# Which strain along [11-20] under uniaxial stress gives Ga4TeSe2S (P3m1) the wanted volume per atom

The volume per atom of Ga4TeSe2S (P3m1) depends on the strain along [11-20] under uniaxial stress. Which strain along [11-20] under uniaxial stress gives 25.39 Å³, within 0.01 Å³? SevenNet-l3i5+D3(BJ) calculations in SevenNet are used to find out. Runs are available only at -1, -0.5, 0, +0.5 and +1 %.

Starting at 0 % gives 25.44 Å³. So far the value is too high. The search moves to -1 % because stretching a crystal usually gives it more volume. Result: 25.34 Å³. A straight line through the two latest runs meets the target at about -0.50 %. At -0.5 %, the nearest setting, the run gives 25.39 Å³. This is within the tolerance. The search ends.